# Finding a crystal with a chosen density among crystals that contain scandium

Consider 13 crystals that contain scandium. Using LDA in VASP 6.6.1, we calculate the density candidate by candidate until one reaches 6.5 g/cm³ within 0.3 g/cm³. Before any calculation, the mean atomic mass of all candidates is known. It is listed below.

\begin{tabular}{lr}
\hline
candidate & mean atomic mass (u) \\
\hline
LaSc (NiAs type) & 91.93 \\
ScPd3 (Cu3Au type) & 91.05 \\
Ba2ScNbO6 (Fm-3m) & 50.85 \\
ScGa3 (Cu3Au type) & 63.53 \\
ScAu3 (Fm-3m) & 158.97 \\
ScZn (CsCl type) & 55.17 \\
Sc2C (P-3m1) & 33.97 \\
Sc3Al (Cu3Au type) & 40.46 \\
ScAs (rock salt) & 59.94 \\
ScHO2 (P6\_3/mmc) & 19.49 \\
ScAg3 (Fm-3m) & 92.14 \\
ScCu3 (Fm-3m) & 58.90 \\
ScB2 (cubic Laves) & 22.19 \\
\hline
\end{tabular}

Earlier results give a useful hint here. For crystals that contain scandium, a higher mean atomic mass mostly goes together with a higher density, so we can use the mean atomic mass of each candidate to guide the choice.

1. For ScCu3, our first candidate, the result is 7.4 g/cm³.
2. Since the result is too high, we choose Ba2ScNbO6, whose mean atomic mass of 50.85 u is lower. The calculation gives 6.3 g/cm³.

The result meets the condition, so this is the crystal sought, found after two runs.